This entry identifies which of 12 crystals that contain aluminium has an effective hole mass of 2.36 mₑ, within 0.04 mₑ. It calculates the effective hole mass for one candidate at a time with LDA in GPAW 26.7.0. The geometries rest on a prior relaxation with r2SCAN, a different method from the one used for the values. The following table gives the band gap of each candidate from earlier calculations.

| candidate | structure | band gap (eV) |
|---|---|---|
| YAl2GaN4 | Pm | 2.112 |
| Al4Ga2AsP5 | Cm | 1.360 |
| ScAlCdTe4 | I-4 | 1.090 |
| Al6AsP5 | C222 | 1.342 |
| AlIn3AsP3 | P3m1 | 0.408 |
| Al5GaAs6 | Pmm2 | 1.337 |
| Al2InAsP2 | Cm | 1.405 |
| Al4As3P | Cm | 1.581 |
| AlIn3As2P2 | Cmm2 | 0.453 |
| AlInHgTe2S2 | C2 | 0.673 |
| AlGaAg2Te4 | I-4 | 0.516 |
| AlGa3SbP3 | Pmm2 | 0.644 |

For crystals that contain aluminium, earlier results link a larger band gap to a larger effective hole mass in most cases. The choice of the next candidate follows this trend.

AlGaAg2Te4 comes first and gives 0.14 mₑ. The result falls short of the target. The search moves to a larger band gap and takes YAl2GaN4 (2.112 eV), which gives 2.35 mₑ. The crystal therefore fits the target, which ends the search.